# Finding the pressure that gives ScAl3 (Cu3Au type) the lattice parameter a we want

Here we're looking for the pressure that gives ScAl3 (Cu3Au type) a lattice parameter a of 3.907 Å, within 0.006 Å. The calculations are done with LDA in CP2K 2026.2. We can only run it at 0, 2.5, 5 and 10 GPa, so those are the settings to pick from.

The first run, at 2.5 GPa, gives 3.988 Å. We know that pressure usually shortens the lattice parameters. With the current value too high, the sensible next step is 5 GPa, and that gives 3.958 Å. A straight line through the last two runs hits the target at about 9.3 GPa. The nearest setting we can use is 10 GPa, which gives 3.905 Å. That's on target: 10 GPa gives 3.905 Å, and it took three runs in total.